Screening crystals that contain manganese by density of states at the Fermi level

The target was a density of states at the Fermi level of 1.03 states/eV per atom, within 0.02 states/eV per atom, among 9 crystals that contain manganese. Calculations used r2SCAN in VASP, one candidate at a time. The geometries came from an earlier relaxation with PBE. For all candidates, the mean atomic mass was known beforehand:

| candidate | mean atomic mass (u) |
|---|---|
| MnCd3O4 (Pm-3m) | 57.0 |
| Mn6PtIr (P-6m2) | 89.6 |
| MnW (R-3m) | 119.4 |
| MnW (Cmmm) | 119.4 |
| GdMn2Sb2 (P-3m1) | 102.1 |
| Mn3Cu3Sn2 (P-6m2) | 74.1 |
| Mn2Fe3 (C2/m) | 55.5 |
| Mn3CoNi2P3 (Amm2) | 48.2 |
| TiMn2BiO6 (R3) | 46.3 |

The choice of candidates followed a trend seen in earlier results for crystals that contain manganese: where the mean atomic mass was higher, the density of states at the Fermi level was mostly higher as well. Candidate 1, Mn3CoNi2P3, gave a density of states at the Fermi level of 0.59 states/eV per atom. Since the value fell short of the target, GdMn2Sb2 was chosen for its higher mean atomic mass of 102.1 u. Its result was 0.54 states/eV per atom. The rule of thumb failed for GdMn2Sb2, whose result lay further from the target. The mean atomic mass was therefore not the whole story, and the search proceeded. Since the value fell short of the target, MnW (R-3m) was chosen for its higher mean atomic mass of 119.4 u. Its result was 1.04 states/eV per atom. The search ended with MnW (R-3m), which gave 1.04 states/eV per atom and met the target.